The elastic constant C12 of crystals with the cubic Laves structure that contain aluminium and the search for a target value

Goal: an elastic constant C12 of 25 GPa ± 1 GPa among 8 crystals with the cubic Laves structure that contain aluminium. Candidates are calculated one by one (PET-OMat-S, UPET).

Known formation energies of the candidates, from earlier calculations:

```
candidate,formation energy (eV/atom)
YAl2,-0.55
HfAl2,-0.44
BaAl2,-0.20
SrAl2,-0.27
ZrAl2,-0.53
LuAl2,-0.49
CaAl2,-0.33
ScAl2,-0.50
```

In earlier results for crystals with the cubic Laves structure that contain aluminium, formation energies and elastic constants C12 mostly move in opposite directions, a higher formation energy going with a lower elastic constant C12. This guides the choice.

1. The first run, for BaAl2, gives 19 GPa.
2. Too low, hence SrAl2, with formation energy -0.27 eV/atom, which is lower. It gives 22 GPa.
3. The last two results, joined by a straight line, point to a formation energy near -0.34 eV/atom. CaAl2, at -0.33 eV/atom, comes nearest and gives 27 GPa.

No remaining candidate lies in the required formation energy window of -0.33 eV/atom to -0.27 eV/atom, which follows from the results and the rule that guided the search. The search therefore stops here, after three runs. Closest was CaAl2, at 27 GPa.